Among 10 crystals of space group R3m, I want one whose elastic constant C13 is 56.07 GPa, within 1.00 GPa. I run SevenNet-0+D3(BJ) in SevenNet 0.13.0, one candidate after another.

Known mean nearest-neighbour distances of the candidates, from earlier calculations:

| candidate | mean nearest-neighbour distance (Å) |
|---|---|
| Bi3SbS6 | 2.756 |
| Mg2Zn3Cd2Se7 | 2.505 |
| ZnGaTlO4 | 2.022 |
| AlGa4P5 | 2.356 |
| Sb2As2Te5Se | 2.912 |
| InSb3Te4Se2 | 2.931 |
| MgCdTe2 | 2.781 |
| MgCdSe2 | 2.587 |
| MgCdS2 | 2.463 |
| MnCdSe2 | 2.550 |

Previous results for crystals of space group R3m link mean nearest-neighbour distance and elastic constant C13. Those with a larger mean nearest-neighbour distance mostly have a lower elastic constant C13, and I choose on that basis.

I begin with ZnGaTlO4 and get an elastic constant C13 of 124.38 GPa. That is above the target. Next is Bi3SbS6, with a larger mean nearest-neighbour distance of 2.756 Å. Result: 24.98 GPa. A linear estimate gives a mean nearest-neighbour distance of about 2.526 Å. Among the remaining candidates, Mg2Zn3Cd2Se7 is closest with 2.505 Å. It gives 38.77 GPa. Too low a result was obtained, and the next candidate, AlGa4P5, was picked for its smaller mean nearest-neighbour distance of 2.356 Å. Its result is 56.58 GPa. This is the crystal I was looking for.